## Searching crystals of space group Cmmm for a target degree of spin polarisation near the Fermi level

The task: find one of 15 crystals of space group Cmmm whose degree of spin polarisation near the Fermi level is 61 %, within 3 %. We calculate candidates one by one with PBEsol in VASP 6.6.1.

We already know the mean nearest-neighbour distance of every candidate from earlier calculations. Here they are.

| candidate | mean nearest-neighbour distance (Å) |
|---|---|
| VSO | 2.047 |
| BaCo3O4 | 1.964 |
| VPF | 2.117 |
| MnPd5 | 2.707 |
| MnFePdPt | 2.601 |
| TaCrO4 | 1.975 |
| MnAg3 | 2.832 |
| Al4CoPtIr2 | 2.533 |
| CoW5 | 2.651 |
| CrNi5 | 2.434 |
| TaCrSe4 | 2.469 |
| Ti3CrC2N2 | 2.087 |
| NbVO4 | 1.972 |
| Mn2NiPt | 2.600 |
| CoW7 | 2.684 |

Earlier data on crystals of space group Cmmm show a trend. Those with a larger mean nearest-neighbour distance mostly have a lower degree of spin polarisation near the Fermi level. We let this trend guide the search.

The search begins with CoW5, at a degree of spin polarisation near the Fermi level of 19 %.

We need a higher value, so we move to a smaller mean nearest-neighbour distance. VPF has 2.117 Å and gives 61 %.

This is within the tolerance of the target, and the search stops after two runs.